**The biaxial strain in the (001) plane that gives SiGe2SnO8 (C2/m) a chosen strain normal to the plane**

Runs with LDA in the unnamed plane-wave code determine the biaxial strain in the (001) plane at which SiGe2SnO8 (C2/m) has a strain normal to the plane of 3.190 %, within 0.300 %. Runs are possible at -3, -1.5, +1.5 and +3 % only.

The initial setting is +1.5 %, and the result is −1.605 %.

The current value is too low. It is known that a crystal that is stretched in a plane usually gets thinner across it. This points the search to −1.5 %, and the run there gives 1.635 %.

A linear estimate from the last two runs puts the target near −2.9 %. The run at −3 %, the closest setting available, gives 3.246 %.

The search stops at −3 %, which gives 3.246 % and so meets the target. It needed three runs.